Finding the thickness of a film with (110) faces that gives AlP (zinc blende) a target band gap

We determine the thickness of a film with (110) faces at which AlP (zinc blende) has a band gap of 1.529 eV. The tolerance is 0.010 eV. Calculations use r2SCAN+D3(BJ) as implemented in VASP. Before computing these properties, we relaxed each structure with PBEsol. Calculations are available only at 3.9, 7.7, 11.6 and 15.5 Å.

We begin with 11.6 Å, which gives 1.567 eV.

This is above the target. We probe a second setting, 3.9 Å, to find the trend. The result is 2.615 eV.

The step moved the value away from the target. A run at 15.5 Å, on the opposite side, returns 1.533 eV.

At 15.5 Å, we obtain 1.533 eV. This satisfies the target of 1.529 eV.